BN (P-6m2): choosing the biaxial strain in the (0001) plane to reach a given band gap

At what biaxial strain in the (0001) plane does the band gap of BN (P-6m2) come to 3.91 eV, within 0.01 eV? Calculations with GFN1-xTB in tblite provide the answer. Only a fixed set of settings could be run, namely -1.6, -0.8, 0, +0.8 and +1.6 %.

The starting point was 0 %, where the value came out as 3.97 eV. The value was too high. Since one run alone does not indicate the direction, a second run followed at -0.8 %, giving 4.03 eV. The last two runs, joined by a straight line, point to about +0.80 %. I therefore calculated at +0.8 % and obtained 3.91 eV. This falls within the tolerance, and the search was complete.